The question was at which biaxial strain in the (110) plane the mean nearest-neighbour distance of TiTaCoRu (P4mm) comes to 2.597 Å, within 0.002 Å. I answered it by calculations with MACE-MPA-0 in MACE. Runs are possible only at the following settings: 0, +1, +2 and +3 %.

The first run, at 0 %, gave 2.626 Å.

With the extreme setting of the first run giving too high a result, every remaining candidate lay on a single side of it. Of these, +2 % was tried next, and the calculation returned 2.597 Å.

With this result the target is met within the tolerance, after two runs.